For TaNbP2 (Imm2), which biaxial strain in the (010) plane gives a strain normal to the plane of 0.419 %? A result within 0.090 % counts. We find out with PBEsol in CP2K 2026.2. Keep the available settings in mind. They are -1, -0.5, +0.5 and +1 %, and nothing in between.

At +0.5 %, the first run gives -0.388 %.

The last value was too low. Since a crystal that is stretched in a plane usually gets thinner across it, the right move is toward -1 %. The result there is 0.868 %.

From the last two runs, a linear estimate puts the target at about -0.46 %. We take -0.5 %, the closest available. It gives 0.407 %.

This is close enough to the target of 0.419 %, and we stop after three runs.

Here are all the runs from above, in the order in which they were done.

| strain (%) | normal strain (%) |
|---|---|
| 0.5 | -0.388 |
| -1 | 0.868 |
| -0.5 | 0.407 |